# Tuning the biaxial strain in the (100) plane to reach a chosen density for TaNbCo6 (P4/mmm)

Using SevenNet-0 in SevenNet 0.13.0, we searched for the biaxial strain in the (100) plane at which the density of TaNbCo6 (P4/mmm) equalled 10.683 g/cm³ within 0.020 g/cm³. Calculations were limited to the settings -2.4, -1.2, 0, +1.2 and +2.4 %.

The first run, at 0 %, gave 10.764 g/cm³. Given a value that was too high, and given that stretching a crystal usually lowers its density, the search moved to +2.4 %. The calculation returned 10.618 g/cm³. A straight line through the last two runs reached the target at about +1.3 %. The nearest available setting was +1.2 %, which gave 10.690 g/cm³. The result was close enough to 10.683 g/cm³, within the tolerance, and the search stopped here.